Selection by elastic constant C44 within a set of crystals of space group P-6

We sought to identify which of 17 crystals of space group P-6 has an elastic constant C44 of 93 GPa, to within 4 GPa, by calculating the elastic constant C44 of one candidate at a time with SevenNet-0 in SevenNet 0.13.0. The table below gives the mean nearest-neighbour distance of every candidate as known from previous calculations.

| candidate | mean nearest-neighbour distance (Å) |
|---|---|
| Ti3Pt3Si2Ge | 2.539 |
| Ta2Co12P7 | 2.221 |
| ZrTaVN3 | 2.137 |
| NaY3TeSeS3 | 2.655 |
| Ba2CuS3 | 2.480 |
| Ta5NbC6 | 2.135 |
| HfWN2 | 2.134 |
| Ta2NbN3 | 2.093 |
| Zr3Co3SiGe2 | 2.541 |
| Hf3TaW2N6 | 2.140 |
| MgCdPt4 | 2.831 |
| V3Ga3N8 | 1.815 |
| Hf2Ru2AsP | 2.532 |
| Ta4NbVN6 | 2.078 |
| TiTa2Nb2MoN6 | 2.072 |
| NaMgPt4 | 2.809 |
| Ba2ZnS3 | 2.552 |

For crystals of space group P-6, previous calculations indicate that those with a larger mean nearest-neighbour distance mostly have a lower elastic constant C44, and the next candidate was chosen on this basis. We began with Ba2CuS3, for which the elastic constant C44 was calculated to be 4 GPa. The result lies below the target. The next candidate, TiTa2Nb2MoN6, has a smaller mean nearest-neighbour distance (2.072 Å) and gave 92 GPa. This crystal thus satisfies the target of 93 GPa and concludes the search.